The task is to find the strain along [111] under uniaxial stress that gives ZnO (zinc blende) a maximum zone-centre phonon frequency without LO shift of 357 cm⁻¹. The result may differ from the target by 1 cm⁻¹. Each run uses PET-OMat-S in UPET. We can run calculations at the following settings only: -3, -1.5, 0, +1.5 and +3 %.

The first setting tried is +3 %. The calculation gives 353 cm⁻¹. The first run was made at a setting at one end of the range, and its value was too low, so only settings on one side remain. The next run therefore uses 0 %, which gives 361 cm⁻¹. A straight line through the two latest runs suggests about +1.5 %. The run is made at +1.5 %, the closest available setting. It gives 357 cm⁻¹. The result falls inside the tolerance. The search is complete.